# Finding a crystal with a wanted mean nearest-neighbour distance among crystals that contain tin

Using MACE-MPA-0 in MACE 0.3.16, I calculated the mean nearest-neighbour distance for one candidate at a time, to find which of 11 crystals that contain tin reaches 2.78 Å within 0.03 Å.

For all candidates the mean atomic mass was already available, as follows:

| candidate | mean atomic mass (u) |
|---|---|
| GeSn (C2/m) | 95.7 |
| LiAu2Sn2Pb (R3m) | 140.9 |
| Ca2SnPbO6 (C2/m) | 50.2 |
| Ag2PdSn (F-43m) | 110.2 |
| Si2Ge5Sn2Pb (C2) | 86.4 |
| SiSn (CsCl type) | 73.4 |
| Si2Ge3SnPbC (Pmm2) | 76.5 |
| Ge3Sn (P-4m2) | 84.1 |
| Zr2SnPb3O9 (Cmmm) | 71.1 |
| TiRu2Sn (Heusler) | 92.2 |
| Si2SnCO8 (Pmmm) | 26.2 |

To choose the next candidate, I relied on earlier results for crystals that contain tin: those with a higher mean atomic mass mostly show a larger mean nearest-neighbour distance. The first candidate was Ag2PdSn, for which the mean nearest-neighbour distance came out as 2.87 Å. As the value was too high, I moved to GeSn, whose mean atomic mass of 95.7 u is lower. It gave 2.77 Å. The search can stop here, as this crystal matches the target value, 2.78 Å.